The aim is to establish the pressure for which the volume per atom of ScPb2BiO6 (P4/mmm) lies within 0.03 Å³ of 14.60 Å³. To this end, runs at several settings were made with CHGNet 0.3.0 in the chgnet package. Only the settings 0, 1.5, 3 and 6 GPa are accessible to calculation.

A first calculation at 0 GPa yields 14.89 Å³. At this stage the result is too high. It is known that pressure lowers the volume per atom, and the search therefore moves to 1.5 GPa, where the value is 14.73 Å³. A straight line through the last two runs reaches the target at about 2.7 GPa. The nearest available setting is 3 GPa, which gives 14.58 Å³. This result agrees with the target of 14.60 Å³ within the tolerance, and the search ends after three runs.

The runs described above are listed below in the order in which they were carried out.

| pressure (GPa) | volume per atom (Å³) |
|---|---|
| 0 | 14.89 |
| 1.5 | 14.73 |
| 3 | 14.58 |